This search varies the strain along a shortest lattice vector under uniaxial stress for ZrS2 (single layer). The target maximum zone-centre phonon frequency without LO shift is 343.35 cm⁻¹, within 0.50 cm⁻¹. Each run is a calculation with LDA in GPAW. The choice of setting is limited to -1.5, -0.75, 0, +0.75 and +1.5 %.

At 0 %, the first run gives 345.45 cm⁻¹.

The value is too high. One run does not show the direction. A second run at +1.5 % gives 341.01 cm⁻¹.

Drawing a straight line through the last two results points to about +0.71 %. The next run is at +0.75 %, the nearest possible. It gives 343.20 cm⁻¹.

This is close enough. The search stops.